### Search over pressure for a target volume per atom in GaBN2 (R3m)

The task for GaBN2 (R3m) is to find the pressure that brings its volume per atom to 8.259 Å³, within 0.030 Å³, using PBEsol calculations in VASP 6.6.1. Runs can be done at 0, 5, 10 and 20 GPa only.

First run at 0 GPa: 8.560 Å³. Current result is too high, and pressure lowers the volume per atom. That points to 5 GPa, which comes out at 8.392 Å³. From the last two runs, a linear estimate gives roughly 9.0 GPa. The closest setting that can be run is 10 GPa, and it yields 8.239 Å³. That is within tolerance, so the search stops here.